The aim here is to find the pressure that gives GaInN2 (R-3m) a density of 8.108 g/cm³, within 0.030 g/cm³. I ran the calculations with PBEsol in the unnamed plane-wave code. The available settings are 0, 4, 8 and 16 GPa. No runs are possible between or beyond these values.

I began with a run at 0 GPa and got 8.050 g/cm³. The current value is too low. Pressure raises the density, so I chose 8 GPa as the next setting. It gave 8.351 g/cm³.

Since the target falls between the runs at 0 GPa and 8 GPa, I chose 4 GPa, between the two. It gave 8.206 g/cm³. This search ended without a match. 0 GPa and 4 GPa are next to each other among the available settings, and their results enclose 8.108 g/cm³, yet both fall outside the tolerance. I record 0 GPa as the closest, with 8.050 g/cm³. Interpolating linearly between them puts the target at about 1.5 GPa.